At which biaxial strain in its plane does the film height of GeBi2Te4 (single layer) reach 11.00 Å, within 0.01 Å? To answer this, we ran PBEsol calculations in GPAW. Runs exist for -0.5, 0, +0.5 and +1 % and for no other settings.

At 0 %, the first result is 11.11 Å. The target is lower than that, but one point isn't enough to know which way to go. A run at +1 % gives 11.00 Å. This is close enough to the target of 11.00 Å, and the search ends after two runs.